At which biaxial strain in the (001) plane does the volume per atom of Si2GeO6 (C222) hit 14.345 Å³, within 0.009 Å³? We find out by running PET-MAD-S 1.6 calculations in UPET 0.3.1. We can run the calculations at -1.5, -1, -0.5 and 0 % and at no other settings.

Our first run is at 0 %. It comes out at 14.521 Å³.

So far the result is too high. We know that stretching a crystal usually gives it more volume, so that points to −0.5 % as the next setting. It gives 14.464 Å³.

A straight line through the last two runs reaches the target at about −1.54 %. The nearest available setting is −1.5 %, which gives 14.347 Å³.

That is inside the tolerance, so the search stops here after three runs.

All of the runs mentioned so far are summarised below, in the sequence in which they were made.

| strain (%) | volume per atom (Å³) |
|---|---|
| 0 | 14.521 |
| −0.5 | 14.464 |
| −1.5 | 14.347 |